Target bulk modulus: a search among crystals that contain strontium

This memo tracks a search through 11 crystals that contain strontium for a bulk modulus of 177.7 GPa, within 5.0 GPa. Each candidate is run separately with HSE06 in the unnamed code.

Earlier calculations give the following mean nearest-neighbour distance for each candidate.

```
candidate	mean nearest-neighbour distance (Å)
BaSrZrPdO6 (F-43m)	2.1639
Sr4MnCuO6 (C2/m)	2.0745
BaSrLi2Bi2 (P-3m1)	3.0966
Sr2ZrPdO6 (Fm-3m)	2.1432
SrZnCuGe2 (I-4m2)	2.6914
SrCuPdGe2 (I-4m2)	2.6783
SrAgGe3 (I4mm)	2.7865
SrO (NiAs type)	2.5667
BaSr3CaO5 (Cm)	2.4757
Sr4CaO5 (I4/m)	2.4910
BaSrCa2Sb2O (Imm2)	2.7986
```

Earlier work on crystals that contain strontium gives a useful rule of thumb: larger mean nearest-neighbour distance, mostly lower bulk modulus. That is what steers the next pick. First up is BaSrCa2Sb2O, with a bulk modulus of 37.5 GPa. Too low. Next is Sr2ZrPdO6, whose mean nearest-neighbour distance is smaller at 2.1432 Å, and it gives 178.0 GPa. This is the crystal we were looking for, so the search stops after two runs.